Which of 14 crystals that contain vanadium reaches a Young's modulus of 613.1 GPa within 10.0 GPa? We answer this by calculating each candidate in turn with PET-OMat-S in UPET.

Each candidate already has a calculated formation energy, shown in the table.

| candidate | formation energy (eV/atom) |
|---|---|
| TaNbV (Imma) | 0.03 |
| V3Al3P8 (R3) | -0.13 |
| TiVCo2Si2 (P2_1/m) | -0.71 |
| V2Al (P4_2/mnm) | -0.16 |
| Nb2V3Mo3 (Pmm2) | -0.04 |
| V3Ni4Si (Pm) | -0.23 |
| Ta2VC3 (C2/c) | -0.56 |
| VSiGe (I4mm) | -0.22 |
| HfV3Co4 (Im-3m) | -0.11 |
| Zr2VW3Si3 (Amm2) | -0.43 |
| V3Co4NiSi4 (Pm) | -0.52 |
| V2PN (R-3m) | -0.84 |
| VCrN2 (Pmm2) | -0.94 |
| TiVC (P3m1) | -0.57 |

Earlier work on crystals that contain vanadium shows the Young's modulus mostly falling as the formation energy rises, so candidates with a higher formation energy are expected to have a lower Young's modulus.

The first candidate is V3Co4NiSi4, and its Young's modulus comes out as 210.0 GPa. The result falls short of the target. We therefore pick VCrN2, whose formation energy is lower at -0.94 eV/atom, and obtain 607.7 GPa. This crystal is the one the search looks for, so it ends here.